In this exercise we look for the pressure at which Zn2GeSnN4 (Pc) has a lattice parameter a of 5.3303 Å, within 0.0040 Å. The calculations are done with PET-OMat-S+D3(BJ) in UPET 0.3.1. We are restricted to the settings 0, 2.5, 5 and 7.5 GPa, and no other runs can be performed.

Our first run is made at 7.5 GPa, and it gives 5.2786 Å.

So far the value is too low. Since pressure usually shortens the lattice parameters, the next setting should lie on the side that corrects this, and we therefore try 2.5 GPa, which gives 5.3292 Å.

The result lies within the tolerance, and the search for 5.3303 Å is complete after two runs.